We ask which of 8 bismuth-doped crystals has a maximum gap near the Fermi level of 2.53 eV, within 0.08 eV. We compute the maximum gap near the Fermi level for one candidate at a time with PBE in SIESTA 5.4.2. The table gives the change in volume per atom of the candidates, taken from earlier calculations.

<table>
<tr><th>candidate</th><th>crystal structure</th><th>defect</th><th>change in volume (%)</th></tr>
<tr><td>NaLuS2</td><td>R-3m</td><td>Bi-doped, cell of 28 atoms</td><td>1.86</td></tr>
<tr><td>SiGeSn2O8</td><td>Cmmm</td><td>Bi-doped, cell of 24 atoms</td><td>3.86</td></tr>
<tr><td>SrTiO3</td><td>P4/mmm</td><td>Bi-doped, +1% biaxial strain in the (001) plane, cell of 30 atoms</td><td>-0.44</td></tr>
<tr><td>SiSn3O8</td><td>R-3</td><td>Bi-doped, cell of 24 atoms</td><td>3.76</td></tr>
<tr><td>K2Te</td><td>Immm</td><td>Bi-doped, +1% biaxial strain in the (110) plane, cell of 24 atoms</td><td>0.76</td></tr>
<tr><td>KSrCO3F</td><td>Amm2</td><td>Bi-doped, +2% biaxial strain in the (11-20) plane, cell of 28 atoms</td><td>-0.66</td></tr>
<tr><td>Zn2Sn3O8</td><td>P6_3mc</td><td>Bi-doped, cell of 26 atoms</td><td>12.04</td></tr>
<tr><td>CdSnO3</td><td>R32</td><td>Bi-doped, cell of 30 atoms</td><td>2.10</td></tr>
</table>

The choice of candidates follows a trend in earlier results for bismuth-doped crystals. There, a larger change in volume per atom mostly comes with a smaller maximum gap near the Fermi level.

The search begins with Bi-doped K2Te. Its maximum gap near the Fermi level is 1.17 eV. This falls short of the target. The next candidate has a smaller change in volume per atom. We choose Bi-doped KSrCO3F, with -0.66 %, which yields 2.60 eV. The search is complete after two runs, as this crystal meets the target within the tolerance.